Goal: find the biaxial strain in the (001) plane at which Pb6SeS5 (C2/m) has a density of 7.218 g/cm³, within 0.020 g/cm³. We use PET-OMat-S calculations in UPET. The data set covers -1.5, 0, +1.5 and +3 % and no other settings.

First run: at −1.5 %, 7.561 g/cm³. Because stretching a crystal usually lowers its density, a value that is too high calls for a move to 0 %. The run with 0 % gives 7.442 g/cm³. Drawing a straight line through the last two results puts the target near +2.8 %. The closest setting we can use is +3 %. The result is 7.212 g/cm³. The target is met within the tolerance. The search ends after three runs.